## Selecting from crystals of space group C2 by formation energy

Which of 11 crystals of space group C2 has a formation energy of -0.7581 eV/atom, within 0.0200 eV/atom? The formation energy is calculated with PBE+D3 in CP2K, one candidate at a time.

Earlier calculations give the volume per atom of each candidate, as listed below.

```
candidate   volume per atom (Å³)
TeSe5                      27.05
Sb4S3O3                    22.52
Hg3SeS2                    24.83
SiGeAs2Cl2                 30.51
P4S3O3                     19.33
Cd3SeS2                    23.35
SiSe2                      30.98
SiS2                       25.63
As4S3O3                    21.17
Zn6Te2Se3S                 24.18
GeSnO4                     18.58
```

Earlier results for crystals of space group C2 link volume per atom and formation energy: where the volume per atom is larger, the formation energy is mostly higher. This rule guides the search.

The first calculation, for Hg3SeS2, gives -0.1963 eV/atom. That lies above the target. Choosing a smaller volume per atom leads to GeSnO4, at 18.58 Å³, which gives -1.3019 eV/atom. A straight line through the last two results puts the target at a volume per atom of about 21.65 Å³. Of those left, As4S3O3 comes nearest (21.17 Å³), and it gives -0.5737 eV/atom. The last two results, joined by a straight line, suggest a volume per atom of about 20.51 Å³. Among the remaining crystals, P4S3O3 at 19.33 Å³ is closest. It gives -0.7685 eV/atom. Its result matches the target of -0.7581 eV/atom within the tolerance, and the search stops after four runs.